### Search over pressure for the volume per atom of GaInP2 (Cm)

Looking for the pressure that gives GaInP2 (Cm) a volume per atom of 22.142 Å³ (within 0.030 Å³). Using PBEsol in VASP. We can compute at 0, 0.5, 1, 1.5 and 2 GPa and at no other settings.

Started at 0 GPa. Result: 22.580 Å³. 0.5 GPa is next, because pressure lowers the volume per atom and the value so far is too high. It gives 22.434 Å³. By a straight line through the last two points, the target lies at about 1.50 GPa. The run at 1.5 GPa, the closest setting available, gives 22.152 Å³. The result is within the tolerance. The search is finished after three runs.